Finding the strain along [0001] under uniaxial stress at which Sn4SeS7 (R3m) reaches the wanted transverse strain

The question was what strain along [0001] under uniaxial stress brings the transverse strain of Sn4SeS7 (R3m) to -0.197 %, give or take 0.040 %. I searched for the answer with PBE in VASP. Of all the settings, only -2, -1, +1 and +2 % are open to me for runs.

I began with -2 %, which gave 0.391 %.

The last result was too high, and since a crystal that is stretched in one direction usually shrinks across it, +1 % was the sensible next setting. That run gave -0.180 %.

This meets the target of -0.197 % within the tolerance, and I ended the search after two runs.